# Biaxial strain in the (001) plane required for a target Sommerfeld coefficient in MoB (Cmcm)

A target Sommerfeld coefficient of 1.213 mJ/(K²·mol of atoms), with a tolerance of 0.005 mJ/(K²·mol of atoms), is set for MoB (Cmcm). The required biaxial strain in the (001) plane is located by calculations with PBEsol+DMFT in w2dynamics 1.1.5 on the bands of Quantum ESPRESSO 7.5. Structural relaxation had been carried out separately, with r2SCAN, prior to these calculations. DMFT describes the paramagnet at 600 K. Runs are restricted to -1.6, -0.8, 0 and +0.8 %.

The initial calculation is performed at 0 % and yields 1.153 mJ/(K²·mol of atoms).

The value lies below the target. To establish the direction, a further run is made at +0.8 %, which gives 1.214 mJ/(K²·mol of atoms).

The result is close enough to 1.213 mJ/(K²·mol of atoms), so the search is ended. In total, two runs were made.